# Al5GaN6 (P3m1): setting the density by means of strain along [0001] under uniaxial stress

This section describes a search for the strain along [0001] under uniaxial stress that brings the density of Al5GaN6 (P3m1) to 3.92 g/cm³, within 0.01 g/cm³. All runs use LDA in CP2K 2026.2. Calculations are available only at the following settings: -2.4, -1.2, 0, +1.2 and +2.4 %.

A first calculation is carried out at -1.2 %. It gives 3.89 g/cm³. With the value too low, the relation that stretching a crystal usually lowers its density determines the side on which to continue. The run at -2.4 % returns 3.92 g/cm³. The deviation from 3.92 g/cm³ is within the tolerance. The search is therefore complete after two runs.